On the pressure needed for a given lattice parameter a in LaN (rock salt)

The question here is the pressure at which LaN (rock salt) attains a lattice parameter a of 5.2122 Å, within 0.0050 Å, and it is answered by calculations with revTPSS in VASP. Runs could be performed at 0, 3, 6 and 9 GPa and at no other settings.

At 0 GPa, the first run yields 5.2891 Å. The value so far was too high. Since pressure usually shortens the lattice parameters, the next run moved to 6 GPa, which gave 5.2145 Å. That result is within the tolerance, and no further runs were needed.